Our goal is a lattice parameter b of 3.7970 Å for Zn3TeC (Pmmm), within 0.0050 Å, and the setting we can change is the pressure. We find it by running LDA calculations in VASP 6.6.1. Only the following settings are open to us for calculations: 0, 4, 8 and 16 GPa. Any answer must come from one of these.

To start, we run the calculation at 0 GPa. It gives 3.8386 Å.

At this point the result is too high. Here a basic fact helps us: pressure usually shortens the lattice parameters. Following it, we choose 4 GPa for the next run and obtain 3.8081 Å.

That step helped, but the target is still ahead. We continue in the same direction to 8 GPa, which gives 3.7824 Å.

Here no available setting gives the target. The neighbouring settings 4 GPa and 8 GPa give results on either side of 3.7970 Å, yet both fall outside the tolerance. The nearest result comes from 4 GPa, which gives 3.8081 Å. If we draw a straight line between the two results, it meets the target at about 5.7 GPa.